Density of SiS2 (I-42d) as a function of pressure

Sought: the pressure that gives SiS2 (I-42d) a density of 2.366 g/cm³, within 0.020 g/cm³. All runs were made with HSE06 in the unnamed plane-wave code. No settings other than 0, 1.5, 3 and 6 GPa were considered in the calculations.

A first run is made at 0 GPa. It gives 2.258 g/cm³. The next run used 1.5 GPa, which gave 2.376 g/cm³. This setting was chosen on the side indicated by physics, since pressure raises the density and the preceding value was too low. This value lies within the tolerance, so the search was concluded after two runs.